Which biaxial strain in the (0001) plane brings the density of states near the Fermi level of ZrNbN2 (P-6m2) to 0.501 states/eV per atom? We accept anything within 0.009 states/eV per atom. To find out, we run PBE in the unnamed code. The catch is that runs exist for -3, -1.5, 0, +1.5 and +3 % and for nothing in between.

At 0 %, the first run gives 0.394 states/eV per atom.

This falls short. One run cannot show the direction, so we check +3 %. It gives 0.500 states/eV per atom.

That is close enough to the target. The search took two runs.